# Searching crystals that contain aluminium for a given bulk modulus

Here's the question. We have 10 crystals that contain aluminium. Which one has a bulk modulus of 102.2 GPa, within 4.0 GPa? We calculate the bulk modulus with PBEsol in the unnamed code, one candidate at a time. Each candidate has a known volume per atom from earlier calculations. They are listed below.

<table>
<tr><th>candidate</th><th>structure</th><th>volume per atom (Å³)</th></tr>
<tr><td>Al2Ga4As3P3</td><td>P1</td><td>21.4</td></tr>
<tr><td>Al3Sb2As</td><td>Imm2</td><td>26.9</td></tr>
<tr><td>AlCu2AgTe4</td><td>I-42m</td><td>26.9</td></tr>
<tr><td>AlIn2BiAs2</td><td>Cm</td><td>29.0</td></tr>
<tr><td>AlAg</td><td>P-3m1</td><td>16.3</td></tr>
<tr><td>Al2Ag2Se3S</td><td>C2</td><td>23.1</td></tr>
<tr><td>AlIn3Sb3N</td><td>P3m1</td><td>28.0</td></tr>
<tr><td>Al5RhMo2</td><td>P4/mmm</td><td>14.7</td></tr>
<tr><td>Ti3NbAl2N2</td><td>P3m1</td><td>13.1</td></tr>
<tr><td>AlGa3SbAsP2</td><td>Pmm2</td><td>22.7</td></tr>
</table>

For crystals that contain aluminium, a larger volume per atom mostly goes with a lower bulk modulus. That is what earlier results show. So it guides our choice. First candidate: Al5RhMo2. Result: 161.3 GPa. Too high. So next we want a larger volume per atom. That's AlGa3SbAsP2, at 22.7 Å³. It gives 71.5 GPa. A linear estimate from the last two results says: volume per atom near 20.0 Å³. The nearest candidate left is Al2Ga4As3P3, with 21.4 Å³. Result: 77.6 GPa. Draw a straight line through the last two results. Target at a volume per atom of about 16.2 Å³. So we take AlAg, whose volume per atom is 16.3 Å³. That gives 100.8 GPa. That is close enough to 102.2 GPa. We are done after four runs.